This search looked for the strain along [0001] under uniaxial stress that gave MgCd5Te3Se3 (P3m1) a minimum direct gap of 0.350 eV, within 0.005 eV. The minimum direct gap was calculated with PBEsol, using GPAW 26.7.0. We were able to run the calculations at -1, -0.5, 0, +0.5 and +1 % and at no other settings.

I started at 0 %, which gave 0.301 eV. The value was below the target. Since one run could not show the direction, a second run was made at +0.5 %, which gave 0.277 eV. A linear estimate from the last two runs put the target at about −1.02 %. The closest setting available was −1 %, and the run there gave 0.347 eV. This was within the tolerance of the target, so the search ended.